Finding the strain along [1-100] under uniaxial stress at which Sc3AlInN5 (R3m) reaches a target density

The task is to tune the strain along [1-100] under uniaxial stress for Sc3AlInN5 (R3m) until its density is 5.083 g/cm³, give or take 0.005 g/cm³. Each run is a PET-OMat-S calculation in UPET. The available settings are -2, -1, 0, +1 and +2 %. No other values can be run.

First run: 0 %. Result: 5.134 g/cm³. The current result is too high. We know that stretching a crystal usually lowers its density. So we move to +1 %. The result there is 5.108 g/cm³. From the last two runs, a linear estimate gives about +2.0 %. The closest setting we can use is +2 %. This gives 5.081 g/cm³. The result lies within the tolerance, so the search is over.

All runs so far are collected in the table below, in order.

```
strain (%)	density (g/cm³)
0	5.134
1	5.108
2	5.081
```